A search among crystals of space group P4/mmm that contain sulfur for a given band gap

This search covers 11 crystals of space group P4/mmm that contain sulfur. We seek a band gap of 0.504 eV within 0.100 eV. Each candidate is calculated in turn with G0W0@PBE in VASP 6.6.1. The crystal structures were relaxed with PBEsol beforehand. For each candidate, the known mean atomic mass is given below.

| candidate | mean atomic mass (u) |
|---|---|
| Ba2TeS | 108.6 |
| CaMgS2 | 32.1 |
| CaPbS2 | 77.8 |
| Na4SeS | 33.8 |
| BaNa4S2Br2 | 50.4 |
| Sr2TeS | 83.7 |
| SrAlS2F | 39.5 |
| BaNa4S2I2 | 60.8 |
| Li4SeS | 23.1 |
| Li4SO | 12.6 |
| Pb2SeS | 131.4 |

Earlier results for crystals of space group P4/mmm that contain sulfur show that a higher mean atomic mass mostly goes with a smaller band gap. This guides the choice.

First, Na4SeS: the band gap is 3.911 eV. Since the value is too high, we try Ba2TeS. Its mean atomic mass of 108.6 u is higher. The result is 2.644 eV. Too high, so a crystal with a higher mean atomic mass is tried: Pb2SeS, at 131.4 u, which gives 0.459 eV. This is the crystal sought. In total, three runs were made.